A search over crystals that contain bismuth for a given minimum direct gap

The task is to find, among 13 crystals that contain bismuth, a crystal with a minimum direct gap of 2.24 eV, within 0.10 eV. Candidates are calculated one after another with r2SCAN in GPAW. The crystal structures had been relaxed with PBE+D3(BJ) before these calculations.

The candidates and their known mean atomic mass are as follows.

| candidate | structure | mean atomic mass (u) |
|---|---|---|
| BiSbTeSe2 | R3m | 123 |
| BiSbTe3 | R3m | 143 |
| Bi2Te2S | R-3m | 141 |
| LiBiBr4 | C2/m | 89 |
| AuBiAsI | R3m | 152 |
| Bi2Te3 | R-3m | 160 |
| TaBiCl8 | P2 | 67 |
| Bi2Te2Se | R-3m | 150 |
| BiBrO | P4/nmm | 102 |
| Bi2Se3 | R-3m | 131 |
| Bi2Te2Se | R3m | 150 |
| Bi2Se3 | C2/c | 131 |
| AuBiAsBr | R3m | 140 |

In earlier results for crystals that contain bismuth, the mean atomic mass and the minimum direct gap mostly move in opposite directions: a higher mean atomic mass goes with a smaller minimum direct gap. This is used to select the next candidate.

The search opens with Bi2Se3 (R-3m). Its minimum direct gap is 0.40 eV. The value is below the target, which points to a lower mean atomic mass. Accordingly, LiBiBr4 (mean atomic mass 89 u) is calculated and gives 2.94 eV. According to a straight line through the last two points, the target lies at a mean atomic mass of about 101 u. The remaining candidate closest to this is BiBrO (102 u), giving 2.74 eV. Since the value lies above the target, BiSbTeSe2 follows, with its higher mean atomic mass of 123 u. It yields 0.56 eV. The rule guiding the search and the values computed so far both point to a mean atomic mass from 102 u to 123 u. Every candidate not yet tried lies outside this interval. The search therefore ends after four runs, with BiBrO closest at 2.74 eV.